Of 14 crystals of two elements, one was sought with a longitudinal speed of sound of 4.64 km/s, within 0.30 km/s. The longitudinal speed of sound was calculated candidate by candidate, using PBEsol in VASP 6.6.1. The table below records the mean nearest-neighbour distance of the candidates, taken from earlier calculations.

| candidate | mean nearest-neighbour distance (Å) |
|---|---|
| MgZn (Pmma) | 2.801 |
| SiC7 (P-43m) | 1.626 |
| NbN (wurtzite) | 1.970 |
| BaAl2 (cubic Laves) | 3.138 |
| PdBi2 (I4/mmm) | 2.954 |
| AlN (rock salt) | 2.022 |
| NbN (I4_1md) | 2.205 |
| VRu (CsCl type) | 2.572 |
| In2S3 (Imm2) | 2.437 |
| MnSe (rock salt) | 2.617 |
| AuS (zinc blende) | 2.409 |
| NiN (zinc blende) | 1.847 |
| CuRh3 (P-6m2) | 2.626 |
| LiAg7 (Fm-3m) | 2.850 |

Among crystals of two elements, a larger mean nearest-neighbour distance had mostly gone with a lower longitudinal speed of sound in earlier results. The search was steered by this. A first calculation on SiC7 gave a longitudinal speed of sound of 15.35 km/s. Too high, so a crystal with a larger mean nearest-neighbour distance was taken next: LiAg7 (mean nearest-neighbour distance 2.850 Å). It gave 3.95 km/s. The last two results, joined by a straight line, placed the target near a mean nearest-neighbour distance of 2.776 Å. The nearest candidate left, MgZn at 2.801 Å, was run next and gave 4.36 km/s. Its result lay within the tolerance, so this was the crystal looked for. The search ended after three runs.